We look for the biaxial strain in the (111) plane that brings the strain normal to the plane of GaAs (Pa-3) to -3.31 %, with a tolerance of 0.30 %. The calculations use Tersoff as implemented in LAMMPS. The choice is restricted to the settings -3, -1.5, +1.5 and +3 %, since runs are possible at these values only.

We start at +1.5 %, which gives -2.70 %.

It is well established that a crystal that is stretched in a plane usually gets thinner across it. With the current value too high, the sensible next choice is +3 %, and it yields -4.13 %.

This search finds no suitable setting. The closest result is -2.70 %, from +1.5 %, and it belongs to the neighbouring pair +1.5 % and +3 %, whose results lie on either side of the target of -3.31 % without either being within the tolerance. A straight line between them reaches the target at roughly +2.1 %.